The task is to find, among 13 crystals that contain selenium, a crystal with an elastic constant C12 of 22 GPa, within 2 GPa. Candidates are calculated one at a time with LDA in VASP.

The mean nearest-neighbour distance of each candidate is known from earlier calculations and is listed below.

| candidate | structure | mean nearest-neighbour distance (Å) |
|---|---|---|
| Mg2CdHg2Se5 | I-4m2 | 2.58 |
| Cd6TeSe3S2 | P3m1 | 2.57 |
| Mg3ZnSe4 | P4/mmm | 2.65 |
| SnSeS | P3m1 | 2.62 |
| ZrSeS | P3m1 | 2.58 |
| Zn3CdSe3S | R3m | 2.38 |
| MgZn2Se3 | P3m1 | 2.43 |
| CsKCdSe2 | P-4m2 | 2.96 |
| Si2SeS3 | P-3m1 | 2.32 |
| Zn2TeSe | P3m1 | 2.47 |
| MgZnSe2 | P6_3mc | 2.45 |
| SrNbSeO2 | P4/mmm | 2.30 |
| Cu2Se | Pn-3m | 2.20 |

As a guide, earlier data on crystals that contain selenium show that the elastic constant C12 is mostly lower for those whose mean nearest-neighbour distance is larger. Candidate 1 is Mg2CdHg2Se5, and the result is 36 GPa. The result is too high. The next candidate, Mg3ZnSe4, has a larger mean nearest-neighbour distance (2.65 Å) and gives 43 GPa. Contrary to expectation, Mg3ZnSe4 gave a result further from the target, so the mean nearest-neighbour distance is not the sole determinant. The search proceeds. Since the value exceeds the target, a crystal with a larger mean nearest-neighbour distance is chosen next. This is CsKCdSe2, at 2.96 Å, which gives 22 GPa. The search ends here, since this crystal meets the target within the tolerance.